# Finding the biaxial strain in the (001) plane that gives BaCu2O2 (I4_1/amd) a chosen band gap

Which biaxial strain in the (001) plane gives BaCu2O2 (I4_1/amd) a band gap of 1.450 eV, within 0.010 eV? We answer this with optB86b-vdW calculations in VASP. All structures here are relaxed beforehand with r2SCAN. Runs are available at 0, +1, +2 and +3 % and at no other setting, so the answer must be one of these.

At +3 %, our first run yields 1.196 eV. Our first choice is the setting at one end of the range, and the result is too low. Only one side is left to search. We continue with +1 %, which gives 1.357 eV. A straight line through the last two runs reaches the target at about −0.2 %. The nearest available setting is 0 %, which gives 1.446 eV. With this value inside the tolerance, the search is complete after three runs.

The following table gathers each of these runs in the sequence we performed them.

| strain (%) | band gap (eV) |
|---|---|
| 3 | 1.196 |
| 1 | 1.357 |
| 0 | 1.446 |